Among 9 crystals of space group R-3c, I looked for one with a refractive index of 2.061, give or take 0.040. Each candidate was calculated separately with PBEsol in the unnamed plane-wave code. These are the band gap values from earlier calculations, one per candidate:

```
candidate  band gap (eV)
Lu2O3                4.0
Lu2S3                2.3
SrHfO3               4.1
ZnCO3                3.7
Y2O3                 4.4
TaHO3                2.4
ScF3                 6.3
SrSnO3               1.9
MgCO3                5.0
```

Looking at earlier results for crystals of space group R-3c, those with a larger band gap tend to have a lower refractive index. I used that to pick candidates.

Starting with ScF3, the calculated refractive index is 1.502.

The value falls short, so the search moves to a smaller band gap. SrHfO3, with 4.1 eV, comes out at 2.115.

Going by a straight line through the last two results, the target sits at roughly 4.3 eV in band gap. Next is Y2O3 (4.4 eV), the closest match left, at 2.054.

This crystal fits 2.061, which means the search is over after three runs.